Sought is a crystal among 8 crystals that contain sulfur whose minimum direct gap is 3.85 eV (within 0.08 eV). Candidates are calculated one after the other with HISS, using the unnamed code. The calculations were done on structures that had previously been relaxed with HSE06+D3. Already available for all candidates is the mean atomic mass, as listed below.

| candidate | mean atomic mass (u) |
|---|---|
| SiS2 (CdI2 type) | 31 |
| ZrS3 (P2_1/m) | 47 |
| H27C17S (P-1) | 6 |
| PtS2 (CdI2 type) | 86 |
| CS2 (Pbcn) | 25 |
| H4CSN2 (P2_1/c) | 10 |
| H3C4S2NO (P-1) | 13 |
| CS2 (rutile) | 25 |

Previous calculations on crystals that contain sulfur mostly show a smaller minimum direct gap for those with a higher mean atomic mass. The search was guided accordingly.

1. The first candidate is H3C4S2NO, for which 2.35 eV is obtained.
2. Since the value is too low, a lower mean atomic mass is looked for. H27C17S (6 u) is chosen and gives 3.84 eV.

The target of 3.85 eV is met within the tolerance, so this crystal is the one that was looked for.